The aim is a transverse strain of −0.50 % for Co6WMo (P-6m2), within 0.05 %, and the setting to vary is the strain along [11-20] under uniaxial stress. Each run is a PBE calculation in VASP. My calculations are limited to the following settings: -2, -1, +1 and +2 %.

I begin at −2 %, which gives 0.52 %. The value so far is too high. Since a crystal that is stretched in one direction usually shrinks across it, I move to −1 %, which gives 0.26 %. A straight line through the last two runs reaches the target at about +1.9 %. The nearest setting available is +2 %, which gives −0.52 %. The result lies within the tolerance of the target, so I am done after three runs.

I collect every run from the steps above in the following table, in the order in which they were made.

\begin{tabular}{lr}
\hline
strain (\%) & transverse strain (\%) \\
\hline
-2 & 0.52 \\
-1 & 0.26 \\
2 & -0.52 \\
\hline
\end{tabular}